# Tuning the uniaxial stress of PbS (rock salt) by varying the strain along [001] under uniaxial stress

We look for the strain along [001] under uniaxial stress that brings the uniaxial stress of PbS (rock salt) to −1.1 GPa, with a tolerance of 0.2 GPa, using PBEsol calculations in ABINIT. Calculations can only be run at the following settings: -1.5, -0.75, +0.75 and +1.5 %.

We start at −1.5 %, which gives −2.4 GPa. At this stage the value is too low. We know that more stretching needs more tensile stress, so we move to +0.75 % and obtain 1.0 GPa.

A straight line through the last two runs reaches the target at about −0.64 %. The nearest available setting is −0.75 %, which gives −1.2 GPa. That is within the tolerance, so the search finishes after three runs.